To identify, among 11 crystals of two elements, a crystal with a Young's modulus of 210.24 GPa to within 7.00 GPa, PBEsol calculations in Quantum ESPRESSO are carried out for one candidate after another. From earlier work, the volume per atom is available for each of the candidates, and is collected in the following table.

\begin{tabular}{lrr}
\hline
candidate & structure & volume per atom (Å³) \\
\hline
Hf3Ge & Pm-3n & 19.385 \\
ZnS & zinc blende & 19.152 \\
HfO2 & P4\_2/nmc & 10.898 \\
KNa & CsCl type & 51.310 \\
HfAs & rock salt & 19.252 \\
OsP4 & P2\_1/c & 15.271 \\
SiS2 & I-42d & 21.688 \\
BaSi & Cmcm & 30.156 \\
Zn2C & antifluorite & 11.237 \\
ScGa3 & Cu3Au type & 16.554 \\
Li3As & P6\_3/mmc & 15.713 \\
\hline
\end{tabular}

In earlier results for crystals of two elements, the volumes per atom and Young's moduli have mostly moved in opposite directions, a larger volume per atom usually meaning a lower Young's modulus. The selection follows this pattern.

Starting with BaSi, one obtains a Young's modulus of 48.57 GPa.

To raise the result, a candidate with a smaller volume per atom is needed, and HfO2 (10.898 Å³) is calculated next, giving 209.00 GPa.

The target of 210.24 GPa is matched to within the tolerance, and the search among the crystals stops here.